# Finding a crystal with a given minimum direct gap among films with (100) faces that contain phosphorus

The task is to find, among 9 films with (100) faces that contain phosphorus, one with a minimum direct gap of 0.50 eV to within 0.04 eV. I run PBEsol in GPAW for one candidate after another.

From earlier calculations I already have the mean nearest-neighbour distance for every candidate:

\begin{tabular}{lrrr}
\hline
candidate & crystal structure & film & mean nearest-neighbour distance (Å) \\
\hline
ZnP2(100) & Pna2\_1 & 18.4 Å & 2.23 \\
ZnPbPF(100) & P4/nmm & 4.0 Å & 2.30 \\
BaCdPF(100) & P4/nmm & 6.4 Å & 2.54 \\
Al5As3P2(100) & Imm2 & 5.9 Å & 2.38 \\
In3AsP2(100) & I-4m2 & 8.4 Å & 2.54 \\
In3SbP2(100) & I-4m2 & 8.6 Å & 2.58 \\
Al2InAsP2(100) & Imm2 & 6.0 Å & 2.40 \\
In3SbAsP(100) & Imm2 & 10.9 Å & 2.61 \\
Al6SbAs2P3(100) & C2 & 18.0 Å & 2.41 \\
\hline
\end{tabular}

The choice follows what earlier results show for films with (100) faces that contain phosphorus, namely that the minimum direct gap tends to fall as the mean nearest-neighbour distance rises. For ZnP2(100), the first candidate, the minimum direct gap comes out as 1.56 eV. Above the target. A crystal with a larger mean nearest-neighbour distance comes next, In3SbP2(100) with 2.58 Å, giving 0.68 eV. The result is above the target. Next is In3SbAsP(100), with a larger mean nearest-neighbour distance of 2.61 Å, which gives 0.49 eV. This crystal meets the target, and I end the search.